**Screening crystals of four elements for formation energy**

Exercise: which of 9 crystals of four elements has a formation energy of -2.7576 eV/atom, within 0.1000 eV/atom? The formation energy is calculated one candidate at a time with PBEsol in VASP.

For each candidate, the volume per atom from earlier calculations is:

```
candidate    structure  volume per atom (Å³)
MgCd2CoO4          R3m                 13.74
MgScGaO4          Imma                 11.18
MgGeSbAs            P1                 27.76
W4MoAs4C          P3m1                 14.65
HfTiNiSi2        I-4m2                 14.99
TiPt2Te2Se4       C2/m                 23.88
CaNb2PbO6       P4/mmm                 12.88
MnBeSeS           Pmm2                 18.84
Ba2LaAg5O6        C2/m                 16.66
```

The choice is guided by a trend seen in earlier results for crystals of four elements: a larger volume per atom mostly comes with a higher formation energy.

We begin with TiPt2Te2Se4 and obtain -0.4904 eV/atom.

This result is too high. A crystal with a smaller volume per atom is tried next. That is MgScGaO4, with a volume per atom of 11.18 Å³. It gives -2.7802 eV/atom.

The target is met by MgScGaO4, which gives -2.7802 eV/atom. This required two runs.